SevenNet-l3i5 calculations in SevenNet are used to identify, among 10 crystals that contain gadolinium, a crystal whose formation energy equals -2.422 eV/atom within 0.100 eV/atom. One candidate is calculated at a time.

Values of the mean nearest-neighbour distance from earlier calculations are given below for all candidates.

<table>
<tr><th>candidate</th><th>mean nearest-neighbour distance (Å)</th></tr>
<tr><td>GdYO3 (P3m1)</td><td>2.31</td></tr>
<tr><td>GdRh5 (P6/mmm)</td><td>2.70</td></tr>
<tr><td>GdY2Fe9 (R3m)</td><td>2.60</td></tr>
<tr><td>GdN (rock salt)</td><td>2.49</td></tr>
<tr><td>Gd8Se3SO8 (P-3m1)</td><td>2.45</td></tr>
<tr><td>LaGdCuO4 (Cmmm)</td><td>2.17</td></tr>
<tr><td>GdCu5 (P6/mmm)</td><td>2.58</td></tr>
<tr><td>Gd2O3 (P6/mmm)</td><td>2.34</td></tr>
<tr><td>GdInO3 (P3m1)</td><td>2.25</td></tr>
<tr><td>GdPdRuSi2 (I-4m2)</td><td>2.57</td></tr>
</table>

In previous results for crystals that contain gadolinium, the mean nearest-neighbour distance and the formation energy tend to rise together, so a larger mean nearest-neighbour distance is taken to indicate a higher formation energy when candidates are selected. A value of -2.636 eV/atom is obtained for LaGdCuO4, the first candidate. The value falls short of the target, so a candidate with a larger mean nearest-neighbour distance is chosen. For GdInO3 (2.25 Å), -2.394 eV/atom is obtained. With this value, the target of -2.422 eV/atom is reached, and this crystal was taken as the answer after two runs.